Let us find the uniaxial strain along z at which CuI (zinc blende) reaches a band gap of 1.18 eV, to within 0.01 eV. We try settings one at a time, calculating each with the unnamed code at the LDA level. The available settings are limited to -1, -0.5, 0, +0.5, +1 and +2 %.

Run one is at 0 % and yields 1.22 eV. Too high so far. To see which way the value moves, we make a second run at +2 %, which gives 1.15 eV. A straight line through the last two runs reaches the target at about +1.14 %. The nearest available setting is +1 %, and it gives 1.18 eV. The result falls within the tolerance, so the search is finished after three runs.